Which share of In replaced by Mn gives InAs (zinc blende) the wanted lattice parameter a

To find the share of In replaced by Mn at which the lattice parameter a of InAs (zinc blende) is 5.95 Å, within 0.01 Å, I ran a series of calculations with PBEsol in GPAW. Bear in mind that the calculations can be set up at 0, 6.25, 12.5 and 25 % and at no other settings.

The first run, at 6.25 %, gave 6.04 Å. It was too high, and without a second point I had no idea which way to go, so I ran 12.5 % as well, giving 6.02 Å. Since the last step helped but did not go far enough, I pushed on to 25 %, where the result was 5.95 Å. Since this lies within the tolerance, the search was complete after three runs.

To keep things in one place, I have collected all of those runs below, in the order they were made.

| share replaced (%) | a (Å) |
|---|---|
| 6.25 | 6.04 |
| 12.5 | 6.02 |
| 25 | 5.95 |